Selecting from crystals that contain titanium by bulk modulus

Among 10 crystals that contain titanium, the search looks for a bulk modulus of 271 GPa, within 5 GPa. Each candidate is calculated in turn with PET-OMAD-S in UPET 0.3.1. The table lists the formation energy of every candidate, taken from earlier calculations.

| candidate | structure | formation energy (eV/atom) |
|---|---|---|
| ZrHfTiN3 | Imm2 | −1.9270 |
| TiAlAu2 | Heusler | −0.4788 |
| TiTaAl6 | Cmmm | −0.3653 |
| ZrTiVN3 | P-3m1 | −1.6488 |
| Ti4NbN5 | Immm | −1.8066 |
| Ti3Ta2NbC6 | P2/m | −0.8659 |
| Ti4VC5 | R-3m | −0.8634 |
| TiMo4 | Fmmm | −0.0480 |
| ZrTi2N3 | Immm | −1.9152 |
| Ti2NbVSi4 | Pmmm | −0.4974 |

Earlier results for crystals that contain titanium show that those with a higher formation energy mostly have a lower bulk modulus. This guides the choice here.

The search starts with TiMo4, which gives 218 GPa. Below the target. A lower formation energy is tried with Ti4VC5 (−0.8634 eV/atom), which gives 264 GPa. A straight line through the last two results puts the target at a formation energy of about −0.9875 eV/atom. Of those left, Ti3Ta2NbC6 comes nearest (−0.8659 eV/atom) and gives 260 GPa. Against the rule of thumb, Ti3Ta2NbC6 moved the result away from the target, so formation energy alone does not decide. The search continues. To bring the value up, ZrTiVN3 follows, whose formation energy of −1.6488 eV/atom is lower. Result: 263 GPa. Too low, so next is Ti4NbN5, with its lower formation energy (−1.8066 eV/atom). It comes out at 274 GPa. This is the crystal that was sought, and the search ends.